Locating the biaxial strain in the (0001) plane at which ZnSe (wurtzite) attains a given mean nearest-neighbour distance

Using PBEsol in VASP, we determined the biaxial strain in the (0001) plane required for the mean nearest-neighbour distance of ZnSe (wurtzite) to equal 2.4494 Å within 0.0007 Å. Runs are available at 0, +1, +2 and +3 % and at no other settings.

At +3 %, the initial run gave a value of 2.4546 Å. The current result was too high, and given that stretching a crystal usually moves its atoms apart, the appropriate next setting was +2 %. This run returned 2.4525 Å. Since the step did not go far enough, the next point was taken beyond it, at +1 %, giving 2.4495 Å. With this value inside the tolerance, the search was concluded.

A complete record of these runs, given in the order in which they were performed, appears in the table below.

| strain (%) | mean nearest-neighbour distance (Å) |
|---|---|
| 3 | 2.4546 |
| 2 | 2.4525 |
| 1 | 2.4495 |